Which of the crystals that contain rhodium has the wanted maximum atomic spin moment

The goal is to find which of 9 crystals that contain rhodium has a maximum atomic spin moment of 3.0 μB, within 0.1 μB. The maximum atomic spin moment is calculated with PBE in FLEUR, one candidate at a time. Before these calculations, all structures were relaxed with PBEsol.

The table below lists the density of states near the Fermi level of each candidate. These values come from earlier calculations.

```
candidate	structure	DOS within 0.2 eV of the Fermi level (states/eV per atom)
CoPd2Rh	C2/m	1.3
MnRh2Sn	Heusler	0.5
AlFePtRh	Pmmm	0.8
CoPtRhRu	P4mm	1.2
AlCo2Rh	Immm	1.0
Co2RhIr	R-3m	1.4
Fe2CoRh	P4/mmm	0.8
TiMnRh2	Heusler	0.3
Co2PtRh	P3m1	1.1
```

Among crystals that contain rhodium, a higher density of states near the Fermi level mostly goes with a smaller maximum atomic spin moment. This is known from earlier results. It helps us choose the next candidate.

First, Co2PtRh is calculated. The result is 2.0 μB.

The last result is below the target. So I looked for a lower density of states near the Fermi level. AlFePtRh has a density of states near the Fermi level of 0.8 states/eV per atom and gives 3.0 μB.

The result lies within the tolerance. This crystal is the answer, found after two runs.